We seek the strain along [100] under uniaxial stress for which the calculated density of Y2ZrCdO6 (P2_1/c) equals 5.52 g/cm³ within 0.01 g/cm³. All runs use PBE in VASP 6.6.1. Runs can be carried out at -3, -1.5, 0, +1.5 and +3 %, and at no other setting.

Starting at 0 %, the calculation gives 5.61 g/cm³.

So far the value is too high. It is known that stretching a crystal usually lowers its density. The search therefore moves to +1.5 %, with the result 5.56 g/cm³.

A straight line through the last two runs reaches the target at about +2.7 %. The nearest available setting is +3 %, which gives 5.52 g/cm³.

This meets the target of 5.52 g/cm³ within the tolerance. The search is complete.